Finding the share of O replaced by S that gives CdAl2O4 (spinel) a chosen mean nearest-neighbour distance

The question is at which share of O replaced by S the mean nearest-neighbour distance of CdAl2O4 (spinel) reaches 2.03 Å, within 0.02 Å. Calculations with PBEsol in Quantum ESPRESSO answer it. The available runs are limited to 0, 25, 50, 87.5 and 100 %.

Starting at 100 %, the value is 2.43 Å. Too high a result at the end of the range leaves only one direction open. The first run gave such a result. The next run therefore uses 50 %. It yields 2.14 Å.

A straight line through the last two runs reaches the target at about 31 %. The nearest setting available is 25 %. It gives 2.06 Å. The value moved toward the target but did not reach it. So the next run is at 0 %, further along. It gives 1.97 Å. The search ends without a match. 0 % and 25 % are adjacent settings, and their results bracket 2.03 Å. Neither is close enough. 25 % comes closest, at 2.06 Å. Between the two, a straight line crosses 2.03 Å at about 17 %.